Target shear modulus of GaBP2 (R3m) by varying the biaxial strain in the (0001) plane

Using Quantum ESPRESSO and PBE+D3(BJ), we sought the biaxial strain in the (0001) plane at which the shear modulus of GaBP2 (R3m) comes to 78.6 GPa, with a tolerance of 0.4 GPa. The possible settings are 0, +1, +2 and +3 %, and no others.

At 0 %, the starting value is 81.0 GPa.

Since the first run was already at an end of the range and came out too high, all remaining settings lie on one side. +1 % is next and gives 78.6 GPa. That is within tolerance, so no further run is needed. The search took two runs.